Target: a mean nearest-neighbour distance of 2.4759 Å for Mo2Se3S (Imm2), with a tolerance of 0.0010 Å. The setting to vary is the biaxial strain in the (010) plane, and the calculations use LDA in CP2K. Only the settings -1, 0, +1 and +2 % are available, so the search is limited to these values.

The search opens with a run at 0 %, which gives 2.4671 Å. Our value is too low, and stretching a crystal usually moves its atoms apart. The search therefore moves to +2 %, where we get 2.4799 Å. Following a straight line through the two latest results, the target should lie near +1.4 %. The run at +1 %, the nearest setting, gives 2.4734 Å. The search stops here. The results for +1 % and +2 %, adjacent settings, enclose the target of 2.4759 Å, but neither is close enough. We record +1 %, with 2.4734 Å, as the closest, and estimate by linear interpolation that the target would be reached at about +1.4 %.

The table below lists all runs described above, in the order in which they were made.

```
strain (%)	mean nearest-neighbour distance (Å)
0	2.4671
2	2.4799
1	2.4734
```